The question is which pressure gives HfPbSO2 (P4/mmm) a band gap of 1.42 eV, within a tolerance of 0.01 eV. Each step is a calculation with optB86b-vdW, carried out in VASP. Because runs can only be performed at 0, 3, 6 and 12 GPa, the question comes down to choosing among these settings.

At 0 GPa, the opening run comes out at 1.45 eV. The search began at the edge of the range, where the result turned out too high. That narrowed the options to settings on one side only, and the following run, with 3 GPa, gives 1.42 eV. That is within the tolerance, so the search ends there, after two runs.